The aim is to find, among 9 films with (010) faces that contain oxygen, a crystal whose ionisation energy is 6.814 eV within 0.080 eV. Each candidate is calculated in turn with PBEsol in CP2K.

Each candidate's mean nearest-neighbour distance is known from earlier calculations and appears in the following table.

```json
[
  {"candidate": "Ta2O5(010)", "crystal structure": "Cmmm", "film": "19.7 Å", "mean nearest-neighbour distance (Å)": 1.9199},
  {"candidate": "Sr2PdO3(010)", "crystal structure": "Immm", "film": "4.0 Å", "mean nearest-neighbour distance (Å)": 2.1381},
  {"candidate": "GeSnO4(010)", "crystal structure": "Cmmm", "film": "6.6 Å", "mean nearest-neighbour distance (Å)": 1.9494},
  {"candidate": "Hf3TiO8(010)", "crystal structure": "Immm", "film": "10.0 Å", "mean nearest-neighbour distance (Å)": 1.9522},
  {"candidate": "HfSnO4(010)", "crystal structure": "P2_1/m", "film": "5.2 Å", "mean nearest-neighbour distance (Å)": 2.0299},
  {"candidate": "HfSiO4(010)", "crystal structure": "Cmmm", "film": "6.5 Å", "mean nearest-neighbour distance (Å)": 1.8279},
  {"candidate": "NbGaO4(010)", "crystal structure": "P2/c", "film": "11.1 Å", "mean nearest-neighbour distance (Å)": 1.9012},
  {"candidate": "V2CdO6(010)", "crystal structure": "C2/m", "film": "3.6 Å", "mean nearest-neighbour distance (Å)": 1.7470},
  {"candidate": "ZnCdO2(010)", "crystal structure": "Pmc2_1", "film": "18.0 Å", "mean nearest-neighbour distance (Å)": 2.0159}
]
```

Earlier results for films with (010) faces that contain oxygen show that those with a larger mean nearest-neighbour distance mostly have a lower ionisation energy, and this guides the choice.

First up is NbGaO4(010), with a result of 7.532 eV. Too high, so the search moves to a larger mean nearest-neighbour distance. Hf3TiO8(010), at 1.9522 Å, gives 7.433 eV. The result is too high. Next is ZnCdO2(010), whose mean nearest-neighbour distance is larger at 2.0159 Å, and it gives 5.633 eV. Going by the results so far and the rule that guided the search, the wanted crystal should have a mean nearest-neighbour distance between 1.9522 Å and 2.0159 Å. None of the untried candidates lies in that range, so the search ends here. The closest result came from Hf3TiO8(010), with 7.433 eV.